**Tuning the electron affinity of WMoSe2S2 (single layer) by biaxial strain in its plane**

Using PBE in PySCF 2.15.1, we search for the biaxial strain in its plane at which WMoSe2S2 (single layer) has an electron affinity of 3.72 eV, to within 0.02 eV. The calculations start from structures previously relaxed with PBEsol. Calculations are available only at -0.8, 0, +0.8 and +1.6 %.

Starting at 0 %, we obtain 3.60 eV. The result lies below the target. To establish the direction, a second run at −0.8 % is needed, and it gives 3.55 eV.

From the last two runs, a linear estimate puts the target at about +1.92 %. The closest available setting is +1.6 %, which gives 3.87 eV. A straight line through the two most recent points meets the target near +0.48 %. The run at +0.8 %, the nearest possible setting, yields 3.73 eV. This meets the target: at +0.8 %, the value is 3.73 eV.